Which biaxial strain in the (110) plane gives Ta2Si (I4/mcm) a density of 13.22 g/cm³, to a tolerance of 0.03 g/cm³? Runs with PBE in VASP settle the question. Only the settings 0, +1, +2 and +3 % may be used for the runs.

A first run at +3 % gives 12.78 g/cm³. It is known that stretching a crystal usually lowers its density. With the current value too low, the appropriate next setting is therefore +2 %, giving 12.95 g/cm³. A linear estimate from the last two results places the target near +0.4 %. The closest setting that can be used is 0 %, which yields 13.29 g/cm³. With the target between the values for 0 % and +2 %, the next calculation is made at +1 %, yielding 13.12 g/cm³. No available setting meets the target. Settings 0 % and +1 % are adjacent and bracket 13.22 g/cm³, yet both miss it by more than the tolerance. The nearer result, 13.29 g/cm³, comes from 0 %, and a straight line between the two results crosses the target at roughly +0.4 %.